The formation energy of crystals of space group R3c and the search for a target value

The question in this part is which of 11 crystals of space group R3c has a formation energy of -1.70 eV/atom, within 0.07 eV/atom, where the formation energy is calculated for one candidate at a time with PET-MAD-S 1.6 in UPET.

The table below gives the volume per atom for each candidate, taken from earlier calculations.

| candidate | volume per atom (Å³) |
|---|---|
| HgPbF3 | 17.41 |
| Cu3AsS3 | 18.00 |
| Na3AsS3 | 22.05 |
| CaHgCl3 | 28.53 |
| SrHgBr3 | 35.81 |
| LiAgH3 | 9.31 |
| GaInC3N6 | 12.52 |
| CaHgH3 | 14.05 |
| SrHgCl3 | 31.54 |
| LiTaS3 | 18.97 |
| SrHgF3 | 18.98 |

Earlier results for crystals of space group R3c show that those with a larger volume per atom mostly have a lower formation energy, and this trend was used to guide the choice of candidates. I started with LiAgH3, and its formation energy comes out as 0.11 eV/atom. Since the result is too high, I chose a crystal with a larger volume per atom next, namely Na3AsS3 (22.05 Å³), and it gives -1.03 eV/atom. From a linear estimate based on the last two results, the target lies at a volume per atom of about 29.54 Å³. I therefore chose CaHgCl3, the nearest remaining candidate with 28.53 Å³, which gives -1.72 eV/atom. Since this result lies within the tolerance, this crystal is the one being looked for, and the search was complete after three runs.